Identification of a crystal with a specified elastic constant C12 among crystals of space group P-3m1

Which of 12 crystals of space group P-3m1 has an elastic constant C12 of 26.98 GPa, within 4.00 GPa? Candidates were calculated one at a time using PBEsol in VASP. Previously calculated mean nearest-neighbour distances of the candidates are listed below.

| candidate | mean nearest-neighbour distance (Å) |
|---|---|
| Sn3Te2S | 3.02 |
| AgPt | 2.77 |
| In3Ir2 | 2.72 |
| Cd2SnS3 | 2.74 |
| SrMg2Si2 | 2.80 |
| CaPb2P2 | 2.78 |
| Y2AlN3 | 2.28 |
| Ba3ZrTi2O9 | 2.16 |
| Al2GaN3 | 2.04 |
| YIn5N6 | 2.34 |
| CuAgGe2 | 2.51 |
| CdPb2Te2S | 2.98 |

Among crystals of space group P-3m1, earlier data showed mean nearest-neighbour distance and elastic constant C12 mostly moving in opposite directions: a larger mean nearest-neighbour distance usually meant a lower elastic constant C12. Candidates were picked accordingly.

The initial candidate, Al2GaN3, yielded an elastic constant C12 of 120.01 GPa.

Since the value exceeded the target, In3Ir2 was chosen for its larger mean nearest-neighbour distance of 2.72 Å. The result was 120.91 GPa.

In3Ir2 did not follow the rule of thumb: its result moved away from the target. The mean nearest-neighbour distance alone was therefore not decisive, and further candidates were calculated. To bring the value down, a larger mean nearest-neighbour distance was needed. Sn3Te2S, at 3.02 Å, was calculated and returned 26.62 GPa.

The result met the target of 26.98 GPa within the tolerance, so this was the crystal being sought.